Thickness of a film with (001) faces needed for a given mean nearest-neighbour distance of MnSi (P2_13)

Which thickness of a film with (001) faces gives MnSi (P2_13) a mean nearest-neighbour distance of 2.310 Å, within 0.002 Å? Runs with PBEsol in the unnamed code are used to find it. Runs are available only at 4.5, 6.7, 8.9 and 11.2 Å.

At 6.7 Å, the first run gives 2.324 Å. The result is too high. To learn the direction, a second run is made at 4.5 Å. It gives 2.333 Å. The result moved away from the target. A run on the other side, at 11.2 Å, gives 2.299 Å. Since the target is between the results at 6.7 Å and 11.2 Å, the next run is at 8.9 Å. It gives 2.309 Å. The target of 2.310 Å is reached within the tolerance. The search ends here after four runs.